## How to tune the change in volume per atom of Y2GaInO6 (R3) through the pressure

We look for the pressure at which Y2GaInO6 (R3) has a change in volume per atom of -3.2 %. A result within 0.4 % of this counts as a match. All runs use LAK in VASP 6.6.1. Only the following settings are open to us for calculations: 4, 8, 12 and 16 GPa. Any answer must come from one of these.

Our first calculation is at 12 GPa, and the result is -6.4 %.

This is too low. From one run alone we cannot tell which way to move, so a second run is made at 4 GPa. It gives -2.2 %.

The results at 4 GPa and 12 GPa lie on either side of the target. A setting between them, 8 GPa, is the natural next choice. It gives -4.4 %.

The search ends without a matching setting. The target of -3.2 % lies between the results for 4 GPa and 8 GPa, which are neighbouring settings, but neither result is within the tolerance. The closer of the two is 4 GPa, with -2.2 %. A straight line between the two results would reach the target at about 5.8 GPa.